The task: among 10 crystals that contain nitrogen, find one with a minimum direct gap of 1.538 eV, within 0.080 eV. Each candidate is calculated in turn with optB88-vdW in VASP. Before these calculations, the crystal structures had been relaxed with another method, PBE.

For every candidate, the mean atomic mass is known in advance:

| candidate | structure | mean atomic mass (u) |
|---|---|---|
| ZnGeN2 | Pna2_1 | 42 |
| La3Sn2N3O4 | Immm | 63 |
| La3Si2N3O4 | Immm | 48 |
| SiGeN2O | Cm | 29 |
| GaInN2 | Pmc2_1 | 53 |
| Sc2Al3BN6 | P3m1 | 22 |
| AlGa2N3 | R3 | 35 |
| La3Ge2N3O4 | Immm | 56 |
| Al3In2BN6 | P3m1 | 34 |
| Si3Ge2SnN8 | Pm | 33 |

A rule from earlier results applies to crystals that contain nitrogen. Those with a higher mean atomic mass mostly have a smaller minimum direct gap. So the mean atomic mass guides the choice.

1. For GaInN2, the first candidate, the calculation gives 0.398 eV.
2. This falls short. A lower mean atomic mass should help, so AlGa2N3 is tried. Its mean atomic mass is 35 u, its result 2.451 eV.
3. By a straight line through the last two points, the target needs a mean atomic mass near 43 u. ZnGeN2 is closest, at 42 u, and gives 1.651 eV.
4. Too high. We move to a higher mean atomic mass and pick La3Si2N3O4 (48 u). The result is 1.538 eV.

The result matches 1.538 eV within the tolerance. The search among the crystals stops here.